### Finding the pressure at which Ca (fcc) reaches a wanted lattice parameter a

The task is to find the pressure that brings the lattice parameter a of Ca (fcc) to 5.4356 Å within 0.0200 Å. I use PBE in GPAW 26.7.0 for each run. Only the following settings can be computed: 0, 1, 2 and 4 GPa.

A first run at 0 GPa yields 5.5266 Å.

With the value too high, I use the fact that pressure usually shortens the lattice parameters and pick 1 GPa next. This gives 5.4309 Å. The result lies within the tolerance, and I end the search.